Finding the biaxial strain in the (10-10) plane at which Al2SbAs (P3m1) reaches the wanted volume per atom

The question here is at which biaxial strain in the (10-10) plane the volume per atom of Al2SbAs (P3m1) reaches 24.927 Å³, within 0.060 Å³. I answered it with PET-MAD-S 1.6 calculations in UPET. I should say that runs are possible at -3.6, -2.4, -1.2 and 0 % and at nothing in between.

At -2.4 %, the first calculation gave 25.369 Å³.

The value so far is too high. Since stretching a crystal usually gives it more volume, the next setting belongs on the side that corrects this, so I tried -3.6 %, which gives 24.959 Å³.

That meets the target within the tolerance, so there was no need to go further. In all, the search used two runs.